At what strain along [001] under uniaxial stress is the volume per atom of TaO2F (P4/mmm) equal to 15.13 Å³, within 0.03 Å³? PET-MAD-S 1.6 calculations in UPET 0.3.1 give the answer. The search is limited to -3.6, -2.4, -1.2 and 0 %, as runs at other settings are not possible.

The search starts at -3.6 %, with a result of 14.61 Å³. The value so far is too low. Since stretching a crystal usually gives it more volume, the next setting is -2.4 %. It gives 14.78 Å³. By a straight line through the last two points, the target lies at about +0.1 %. 0 % is the nearest setting and gives 15.13 Å³. Close enough to the target. Search finished after three runs.

The table below lists all runs in the order they were made.

| strain (%) | volume per atom (Å³) |
|---|---|
| -3.6 | 14.61 |
| -2.4 | 14.78 |
| 0 | 15.13 |